# Finding the biaxial strain in the (001) plane at which Si2GeC (I-42d) reaches a target maximum zone-centre phonon frequency without LO shift

For Si2GeC (I-42d), the biaxial strain in the (001) plane is sought at which the maximum zone-centre phonon frequency without LO shift comes to 697.5 cm⁻¹, with a tolerance of 2.0 cm⁻¹. Each run is an r2SCAN calculation in VASP 6.6.1. Calculations are available only at -1, 0, +1 and +2 %.

The first run, at 0 %, gives 701.3 cm⁻¹. The value exceeds the target, but one run alone does not reveal the direction to go. A second run at -1 % gives 709.5 cm⁻¹.

Since the step took the result further from the target, the next run goes the opposite way, to +1 %. The result is 692.9 cm⁻¹. Between 0 % and +1 % no further setting is available, and neither of their results lies within the tolerance of the target value. The target, 697.5 cm⁻¹, would be reached at about +0.5 % on a straight line between them. The closest result is that of 0 %, 701.3 cm⁻¹.